The aim here is to find the strain along [110] under uniaxial stress at which the minimum direct gap of BP (zinc blende) comes to 4.138 eV, within 0.010 eV. Each step is an MS2 calculation run in GPAW 26.7.0. The geometries used here come from an earlier relaxation with PBEsol. Calculations are available only at -1.5, -1, -0.5 and 0 %, so the answer has to be one of these settings.

Starting at 0 %, we find 4.222 eV.
Too high at the outermost setting: the remaining candidates all lie on one side. Moving to -1 %, we obtain 4.056 eV.
A straight line through the last two runs reaches the target at about -0.51 %. The nearest available setting is -0.5 %, which gives 4.141 eV.
The result is therefore acceptable and no further runs are needed.